Thickness of a film with (100) faces and the density of states near the Fermi level of MnAlGe (P4/nmm)

Problem: determine the thickness of a film with (100) faces that gives MnAlGe (P4/nmm) a density of states near the Fermi level of 0.860 states/eV per atom ± 0.020 states/eV per atom. Method: PBE, as run in VASP 6.6.1. Runs can be carried out at 3.9, 5.8, 7.8 and 9.7 Å, and at no other setting.

We begin at 5.8 Å, which yields 0.820 states/eV per atom. The result falls short of the target, but from one run alone the direction of change is unknown. A second run at 9.7 Å gives 0.540 states/eV per atom. That step increased the distance to the target. A run on the opposite side, at 3.9 Å, gives 0.867 states/eV per atom. Since this value is within the tolerance, no further run is needed. In total, the search took three runs.